At what share of O replaced by P does BaSrTi2O6 (Amm2) have a lattice parameter c of 5.89 Å, to within 0.01 Å? I find out with calculations in SIESTA 5.4.2, using optB88-vdW. I can only run calculations at the following settings: 0, 4.17, 8.33 and 16.67 %.

The first run, at 0 %, gives 5.66 Å. I began at an extreme setting, and the value came out too low. That leaves the settings on a single side, and of these I take 4.17 % next. The result is 5.68 Å.

The change was in the right direction but too small, so I take 16.67 % next and obtain 5.90 Å. This result lies close enough to 5.89 Å, and the search ends after three runs.